The band gap of SiC (wurtzite) as we varied the strain along [11-20] under uniaxial stress

What we set out to find was the strain along [11-20] under uniaxial stress that brought the band gap of SiC (wurtzite) to 2.076 eV within 0.010 eV, using LDA calculations in FLEUR. The geometries came from an earlier relaxation with PBEsol. Only the settings -1.5, -1, -0.5 and 0 % are admissible for the calculations.

The first run, at -1 %, gave 2.056 eV. The value so far was too low. One point could not tell us the direction, so a second run at -1.5 % was needed, and it gave 2.000 eV. That was the wrong way. The next run was at -0.5 %, on the opposite side, and came out at 2.109 eV. The target, 2.076 eV, fell between the results for -1 % and -0.5 %, two settings right next to each other. Neither result was close enough, so the search stopped there. The best we had was -1 %, at 2.056 eV. Interpolating linearly, we estimated that the target lay at about -0.81 %.